Search over pressure for a target band gap in KLuS2 (R-3m)

At which pressure does the band gap of KLuS2 (R-3m) come to 2.319 eV, within 0.005 eV? PBE calculations in GPAW 26.7.0 were used to find out. The calculations could be set up at 0, 0.5, 1 and 2 GPa and at no other settings.

Run one was done at 0 GPa and gave 2.361 eV.

Since the first run was already at the limit of the range and gave too high a value, the remaining settings all lay in one direction. 0.5 GPa was selected next. Result: 2.334 eV.

The last two runs, joined by a straight line, indicated about 0.78 GPa. At 1 GPa, the closest available, the result was 2.307 eV.

Between the neighbouring settings 0.5 GPa and 1 GPa the result crossed 2.319 eV, but no available setting came within the tolerance. The best result was 2.307 eV, from 1 GPa. A linear estimate placed the crossing near 0.78 GPa.